At which strain along [001] under uniaxial stress does the mean nearest-neighbour distance of ScNiSb (half-Heusler) come to 2.6219 Å, within 0.0010 Å? This was determined from PET-OMat-S+D3(BJ) calculations in UPET 0.3.1. Only a fixed set of settings can be used for the runs, namely -2.4, -1.2, 0, +1.2 and +2.4 %.

The initial run was done at 0 % and yields 2.6096 Å.

The value so far is too low. Since stretching a crystal usually moves its atoms apart, the next run uses +1.2 %, which gives 2.6152 Å.

The linear estimate based on the last two points is about +2.6 %. Since +2.4 % is the nearest setting that can be used, it was run next and yields 2.6212 Å.

This falls within the tolerance, so the search is complete after three runs.